This search targets a band gap of 3.73 eV, within 0.05 eV, for Ge3N4 (P31c), varying the biaxial strain in the (0001) plane. All runs use HSE06@PBE in GPAW. The crystal structures had been relaxed beforehand with r2SCAN. Runs can be performed at -2, -1, 0, +1 and +2 %, and at no other setting.

A first calculation at +2 % gives 3.19 eV.
The first run used the extreme setting at one end of the available range, and its value was already too low. Only settings on one side of it could therefore raise the value, and the next run used 0 %, which gave 3.72 eV.
This lies within the tolerance of the target value, and the search ends here.